Calculations with PBEsol in VASP were used to determine the pressure at which Li2O (antifluorite) attains a Debye temperature of 986 K, within 5 K. Within this study, runs can be made at 0, 2.5, 5 and 10 GPa and at no other setting.

Our initial setting of 5 GPa gives 1019 K. To establish a direction after this too-high value, we calculated at 2.5 GPa, obtaining 997 K. Continuing beyond the previous setting to 0 GPa gives 971 K. No setting reached the target of 986 K. The neighbouring settings 0 GPa and 2.5 GPa bracket it, but neither result lies within the tolerance. The closest is 2.5 GPa, with 997 K, and linear interpolation between the two results places the target at about 1.4 GPa.